This section determines the biaxial strain in the (001) plane at which the strain normal to the plane of Ti2TaNi2PdGe3 (Amm2) reaches 0.694 %, within 0.100 %. The question is answered by calculations with SevenNet-l3i5 in SevenNet 0.13.0. For this purpose, computations are limited to the values -1.5, -0.75, +0.75 and +1.5 %.

The search begins at +0.75 %, where the result is -0.709 %. The result so far is too low. The relation that a crystal that is stretched in a plane usually gets thinner across it determines the side on which the search continues, and the calculation at -1.5 % yields 1.484 %. According to a linear estimate from the last two runs, the target lies at about -0.69 %. The calculation is carried out at -0.75 %, the nearest available setting, and produces 0.728 %. The value falls within the accepted tolerance, which brings the search to an end after three runs.